It was to be found which of 10 crystals of space group Imm2 reaches a Young's modulus of 242 GPa, within 5 GPa. For this, the candidates were calculated one at a time with SevenNet-0, using SevenNet.

For each candidate the volume per atom was known beforehand from earlier calculations, as shown in the following table.

```
candidate   volume per atom (Å³)
ScTa2AlO8                   11.4
Al2B3Sb5                    22.1
Ga2InSb3                    32.2
NaLaSn2O6                   13.3
Nb2VSnO8                    12.2
FeCoPt                      12.9
Si7Sn3                      24.1
Ga5As4P                     23.1
GaIn4Sb4As                  33.7
VMo3Si4Ge4                  14.3
```

Earlier results for crystals of space group Imm2 show that those with a larger volume per atom mostly have a lower Young's modulus, and this was used to guide the choice of candidates.

The search was started with Ga5As4P, which gave 73 GPa. To bring the result up, ScTa2AlO8 was taken next, as its volume per atom of 11.4 Å³ is smaller. It gave 239 GPa. The tolerance is met, so this is the crystal that was being looked for.